Using WC in GPAW, I vary the biaxial strain in the (001) plane until the volume per atom of TiSiO4 (F-43m) is 20.981 Å³ to within 0.020 Å³. I can only run the calculations at -1.5, 0, +1.5 and +3 %.

First setting tried: 0 %. Result: 20.749 Å³.

So far the result is too low. I know that stretching a crystal usually gives it more volume, so the next setting to try was +3 %. It gave 20.993 Å³.

Close enough to 20.981 Å³. Search done.